**Maximum zone-centre phonon frequency without LO shift across crystals that contain aluminium: locating a wanted value**

We look for a crystal among 10 crystals that contain aluminium with a maximum zone-centre phonon frequency without LO shift of 268 cm⁻¹, to within 20 cm⁻¹. Each candidate is calculated separately, using PBE in VASP. We start from the mean nearest-neighbour distance of the candidates, taken from earlier calculations and collected in the table below.

| candidate | mean nearest-neighbour distance (Å) |
|---|---|
| K2ZrAlBO6 (R3m) | 1.829 |
| Al3Ga2SbAs4 (R3m) | 2.502 |
| Sc2AlInN4 (P2/m) | 2.196 |
| Al2W (antifluorite) | 2.645 |
| AlAgRhRu (F-43m) | 2.677 |
| AlGaF6 (R-3) | 1.839 |
| Li2LaAl (Heusler) | 3.024 |
| Al2Ga3AsP4 (Imm2) | 2.393 |
| AlInAsP (R3m) | 2.453 |
| MgAl2S4 (spinel) | 2.433 |

Among crystals that contain aluminium, a larger mean nearest-neighbour distance has mostly gone with a lower maximum zone-centre phonon frequency without LO shift in earlier results, and the search uses this to choose the next candidate.

For the first candidate, Al2Ga3AsP4, the calculation gives 431 cm⁻¹. Too high, so we choose a larger mean nearest-neighbour distance. The next candidate is Al2W (2.645 Å), which gives 276 cm⁻¹. This is the crystal the search was looking for.